### Finding a crystal with the required band gap among crystals of three elements

Problem: which of the 16 crystals of three elements has a band gap of 5.4 eV, to within 0.2 eV? The band gap is calculated with HSE06@PBE in GPAW 26.7.0, one candidate at a time. All structures were first relaxed using r2SCAN. Each candidate's mean atomic mass is already available and is listed here.

```json
[
  {"candidate": "AlGa2N3 (I-4m2)", "mean atomic mass (u)": 34.74},
  {"candidate": "LuTaO4 (C2/c)", "mean atomic mass (u)": 69.99},
  {"candidate": "CaHfO3 (cubic perovskite)", "mean atomic mass (u)": 53.31},
  {"candidate": "Si2CO6 (C222)", "mean atomic mass (u)": 18.24},
  {"candidate": "KBiO2 (R-3m)", "mean atomic mass (u)": 70.02},
  {"candidate": "CdGeO3 (R-3c)", "mean atomic mass (u)": 46.61},
  {"candidate": "Al2CdTe4 (I-4)", "mean atomic mass (u)": 96.68},
  {"candidate": "YAuO2 (P6_3/mmc)", "mean atomic mass (u)": 79.47},
  {"candidate": "SnPbO3 (cubic perovskite)", "mean atomic mass (u)": 74.78},
  {"candidate": "Cd2TeSe (C2)", "mean atomic mass (u)": 107.85},
  {"candidate": "KCaF3 (cubic perovskite)", "mean atomic mass (u)": 27.23},
  {"candidate": "Zn2CdO3 (R3)", "mean atomic mass (u)": 48.53},
  {"candidate": "Sr3Nb2O8 (R-3m)", "mean atomic mass (u)": 44.36},
  {"candidate": "LaYO3 (Cm)", "mean atomic mass (u)": 55.16},
  {"candidate": "NbRhO4 (I4_1md)", "mean atomic mass (u)": 43.30},
  {"candidate": "YNbO4 (P2_1/c)", "mean atomic mass (u)": 40.97}
]
```

In earlier results for crystals of three elements, the mean atomic mass and band gap mostly move in opposite directions, a higher mean atomic mass going with a smaller band gap. This shapes the choice.

The calculation for Cd2TeSe, taken first, gives 1.2 eV. The value is too low. Moving to a lower mean atomic mass, LaYO3 (55.16 u) gives 5.3 eV. That matches the target within the tolerance, and the search is complete after two runs.